A target elastic constant C11 among crystals of two elements

Which of 13 crystals of two elements has an elastic constant C11 of 95 GPa, within 9 GPa? To answer this, candidates are calculated one after another with LDA in SIESTA 5.4.2. Earlier calculations give the following values of formation energy for the candidates.

| candidate | structure | formation energy (eV/atom) |
|---|---|---|
| ZnTe | zinc blende | -0.25 |
| Bi3Sb5 | R3m | 0.01 |
| Mg3Sb | Cu3Au type | -0.22 |
| CaLi2 | cubic Laves | -0.02 |
| GeS | rock salt | -0.44 |
| Zn3Sb | Cu3Au type | 0.29 |
| HfZn3 | Cu3Au type | -0.21 |
| AlAs | zinc blende | -0.50 |
| MgSe | rock salt | -1.34 |
| InN | zinc blende | -0.32 |
| NiSi2 | fluorite | -0.45 |
| WO2 | rutile | -2.34 |
| Ni3Sn | Cu3Au type | -0.18 |

The next candidate was chosen using a trend from earlier results for crystals of two elements: a higher formation energy mostly goes with a lower elastic constant C11. The first candidate is WO2, and its elastic constant C11 comes out as 481 GPa. The result is above the target, so we choose a crystal with a higher formation energy, namely Ni3Sn (-0.18 eV/atom). It gives 304 GPa. Since the value is too high, the next candidate is Zn3Sb, with a higher formation energy of 0.29 eV/atom. Its result is 82 GPa. A linear estimate from the last two results points to a formation energy of about 0.26 eV/atom. The closest remaining candidate is Bi3Sb5, with 0.01 eV/atom, which gives 96 GPa. The result matches the target of 95 GPa within the tolerance, so this crystal is the one sought.